Matching a wanted density within crystals that contain nitrogen

Among 9 crystals that contain nitrogen, one with a density of 6.537 g/cm³ (tolerance 0.300 g/cm³) is sought. Each candidate is calculated separately, MACE-MPA-0 in MACE 0.3.16.

The table lists the mean atomic mass, known beforehand, for each candidate.

| candidate | structure | mean atomic mass (u) |
|---|---|---|
| Sc4AlN5 | R-3m | 28 |
| Ti2CrN3 | Immm | 32 |
| W2MoN3 | P-6m2 | 84 |
| Hf2NbCN2 | I4mm | 82 |
| SiGe3N4O2 | P1 | 33 |
| Sc4GaIn2N7 | I4mm | 41 |
| Y3In2N5 | R-3m | 57 |
| Ti3VN4 | Pm-3m | 31 |
| Nb6CN2 | P-3m1 | 66 |

Among crystals that contain nitrogen, a higher mean atomic mass has mostly gone with a higher density in earlier results. The search uses this to pick candidates. First candidate: Sc4GaIn2N7, density 5.830 g/cm³. The result is too low. Moving to a higher mean atomic mass, Y3In2N5 at 57 u gives 6.682 g/cm³. The result is close enough to 6.537 g/cm³, and the search ends with this crystal.